Selection of crystals of space group I-42m by lattice parameter a

Among 10 crystals of space group I-42m, one with a lattice parameter a of 5.2686 Å, within 0.0400 Å, was sought. Each candidate was calculated in turn with r2SCAN+D3(BJ) in the unnamed plane-wave code.

The table below gives the known mean atomic mass of each candidate.

| candidate | mean atomic mass (u) |
|---|---|
| LaYAl2O6 | 38 |
| Zn2InCuS4 | 55 |
| Zn2AlAgS4 | 49 |
| Zn2GaCuS4 | 49 |
| Zn2AlAgSe4 | 73 |
| Si3GeS8 | 34 |
| Mg2AlAgS4 | 39 |
| Ca2AlAgS4 | 43 |
| Zn2AlCuS4 | 44 |
| SiGe3S8 | 42 |

The choice of the next candidate was guided by earlier results for crystals of space group I-42m: in these, a higher mean atomic mass was mostly found together with a larger lattice parameter a.

1. The first candidate was Mg2AlAgS4, with a lattice parameter a of 5.6905 Å.
2. To bring the value down, a lower mean atomic mass was needed. Si3GeS8, with a mean atomic mass of 34 u, came next and gave 4.7875 Å.
3. From the last two results, a straight line pointed to a mean atomic mass of about 37 u. The remaining crystal closest to this was LaYAl2O6, with 38 u. Its result was 5.2569 Å.

This crystal met the target of 5.2686 Å and was therefore the one sought.